Which of 14 crystals of four elements has a volume per atom of 10.395 Å³, within 0.500 Å³? To answer this, candidates are calculated one after another with PBE0+SOC in the unnamed plane-wave code. For every candidate, the mean atomic mass is known beforehand, as shown below.

```json
[
  {"candidate": "TiZn2PbO6 (R3)", "mean atomic mass (u)": 48},
  {"candidate": "LiLuRhSb (F-43m)", "mean atomic mass (u)": 102},
  {"candidate": "AlGaIn2N4 (R3m)", "mean atomic mass (u)": 48},
  {"candidate": "AlGaIn2Sb4 (R3m)", "mean atomic mass (u)": 102},
  {"candidate": "HfTiZn2O6 (R3)", "mean atomic mass (u)": 45},
  {"candidate": "NaLuRhSb (F-43m)", "mean atomic mass (u)": 106},
  {"candidate": "Zn3Hg2SeS4 (I-4m2)", "mean atomic mass (u)": 80},
  {"candidate": "Zn3Cd2SeS4 (I-4m2)", "mean atomic mass (u)": 63},
  {"candidate": "TiZn2GeO6 (R3)", "mean atomic mass (u)": 35},
  {"candidate": "Zn3Be2SeS4 (I-4m2)", "mean atomic mass (u)": 42},
  {"candidate": "AlGaIn2P4 (R3m)", "mean atomic mass (u)": 56},
  {"candidate": "TiZn2SnO6 (R3)", "mean atomic mass (u)": 39},
  {"candidate": "ZrTiZn2O6 (R3)", "mean atomic mass (u)": 37},
  {"candidate": "Mg2Zn3SeS4 (I-4m2)", "mean atomic mass (u)": 45}
]
```

For crystals of four elements, earlier results show that a higher mean atomic mass mostly goes with a larger volume per atom, and the choice of candidates followed this trend.

Starting with TiZn2PbO6, the calculated volume per atom is 11.141 Å³.

Too high, so a crystal with a lower mean atomic mass is tried: HfTiZn2O6, at 45 u, which gives 10.848 Å³.

The search stopped here, since this crystal gives the required value within the tolerance.